**A crystal of specified density from crystals that contain oxygen**

Target: a density of 6.65 g/cm³ within 0.20 g/cm³, among 12 crystals that contain oxygen. Each candidate is calculated in turn with rVV10 in VASP 6.6.1. The candidates, with their known mean atomic mass:

```
candidate         structure  mean atomic mass (u)
MgHfO3               I4/mcm                  50.2
PbZrO3                 P4mm                  69.3
H4C9N2O                C2/m                   9.8
CdSn3O4                P4mm                  66.6
BaCaRuBO6             F-43m                  38.5
ZrTiPb2O6              P4mm                  64.9
Zr2SiGeO8             I-4m2                  34.3
LiAsO3                  R3m                  26.0
ZrHfO4                   Pc                  55.6
SnPbO3     cubic perovskite                  74.8
CuO                  P4/nmm                  39.8
Si2CO6                   C2                  18.2
```

Among crystals that contain oxygen, those with a higher mean atomic mass have mostly had a higher density in earlier results, and the choice of candidates follows this. First candidate: LiAsO3, giving 2.94 g/cm³. Too low. Next is ZrTiPb2O6, whose mean atomic mass is higher at 64.9 u, giving 7.63 g/cm³. A straight line through the last two results puts the target at a mean atomic mass of about 56.8 u. Of those left, ZrHfO4 comes nearest (55.6 u) and gives 7.97 g/cm³. With ZrHfO4, the result moves away from the target despite its mean atomic mass. The search proceeds. To bring the value down, CuO with a lower mean atomic mass (39.8 u) is calculated next: 5.43 g/cm³. A linear estimate from the last two results places the target near a mean atomic mass of 47.4 u. The closest remaining candidate is MgHfO3, at 50.2 u, giving 6.64 g/cm³. The value falls inside the tolerance, so the search stops with this crystal.